We want the strain along [001] under uniaxial stress that brings the band gap of P3N5 (Imm2) to 3.244 eV. A deviation of up to 0.007 eV is accepted. The runs use r2SCAN, in VASP. The calculations used structures already relaxed with a different method, PBEsol. Bear in mind that the runs are limited to -3.6, -2.4, -1.2 and 0 %.

We start at 0 %. The result is 3.182 eV. Starting at an extreme setting gave a value that was too low. Only one direction is now open. The next run uses -1.2 % and returns 3.240 eV. This meets the target of 3.244 eV. We stop here.